At which pressure does the minimum optical phonon frequency of Be2C (antifluorite) reach 712.0 cm⁻¹, to within 5.0 cm⁻¹? Calculations with PBEsol in Quantum ESPRESSO 7.5 are used to find out. A run may be requested at 0, 5, 10, 15 and 20 GPa, but not at any other setting.

We begin at 0 GPa, which gives 658.4 cm⁻¹. With the first run already at an end of the range and its value too low, there was just one direction left to go. Moving that way to 5 GPa gave 685.6 cm⁻¹. From the last two runs, a linear estimate places the target near 9.9 GPa. The run at 10 GPa, the nearest available, yields 710.9 cm⁻¹. The value lies inside the tolerance, so the search finishes with three runs.

Taken together, the runs form the table below, arranged in the order in which they were made.

```json
[
  {"pressure (GPa)": 0, "min. optical phonon at Γ (cm⁻¹)": 658.4},
  {"pressure (GPa)": 5, "min. optical phonon at Γ (cm⁻¹)": 685.6},
  {"pressure (GPa)": 10, "min. optical phonon at Γ (cm⁻¹)": 710.9}
]
```